Search for the biaxial strain in the (001) plane that brings the density of Ta3W2C5 (I4/mmm) to 14.935 g/cm³, within 0.030 g/cm³. The values are calculated with PET-OMAD-S in UPET 0.3.1. Only the following settings are available: -1.6, -0.8, 0, +0.8 and +1.6 %.

At 0 %, the first run gives 15.087 g/cm³. Because stretching a crystal usually lowers its density and the current value is too high, the next setting to try is +0.8 %. This yields 14.919 g/cm³.

The tolerance is met. The search stops here. Interpolation between the runs puts exactly 14.935 g/cm³ at about +0.724 %.